Which of 12 films that contain arsenic has an ionisation energy of 5.213 eV, within 0.050 eV? Candidates were calculated one at a time with r2SCAN in VASP. Before these calculations, the structures had been relaxed with PBEsol.

Values of the band gap from earlier calculations are given below for all candidates.

```
candidate,crystal structure,film,band gap (eV)
Ga2In3AsP4(010),Imm2,4.1 Å,1.555
Ga2In2SbAs3(11-20),R3m,10.6 Å,0.971
GaAs(110),zinc blende,22.0 Å,1.132
Al3In2AsP4(11-20),R3m,8.0 Å,1.661
In2SbAs(010),Cm,6.7 Å,0.452
CdGeAs2(110),I-42d,8.4 Å,0.732
In5SbAs4(100),I-4m2,4.4 Å,1.410
B2SbAs(11-20),R3m,8.9 Å,0.456
AlBSbAs(11-20),R3m,3.8 Å,1.535
In2BAsP2(100),I-4m2,3.8 Å,0.472
SrZn2SbAs(11-20),P3m1,8.7 Å,1.084
Al4InAs2P3(100),Imm2,4.0 Å,2.107
```

Previous results for films that contain arsenic indicated that the ionisation energy mostly rose with the band gap, those with a larger band gap having a higher ionisation energy. The search followed this.

SrZn2SbAs(11-20) came first and gave an ionisation energy of 3.989 eV.

Too low, so the search moved to a larger band gap, choosing Al4InAs2P3(100) at 2.107 eV. It gave 5.775 eV.

From the last two results, a linear estimate placed the target near a band gap of 1.785 eV. The candidate closest to this, Al3In2AsP4(11-20) with 1.661 eV, gave 5.763 eV.

Being too high, the result pointed to a smaller band gap. GaAs(110) (1.132 eV) was calculated next and gave 5.136 eV.

This was too low, so a crystal with a larger band gap came next: In5SbAs4(100), whose band gap was 1.410 eV. It gave 5.021 eV.

Against the rule of thumb, In5SbAs4(100) took the result further from the target. The band gap was clearly not the only factor, and the search continued. Being too low, the result pointed to a larger band gap. Ga2In3AsP4(010) (1.555 eV) was calculated next and gave 5.201 eV.

Its result matched 5.213 eV within the tolerance, which made it the crystal looked for.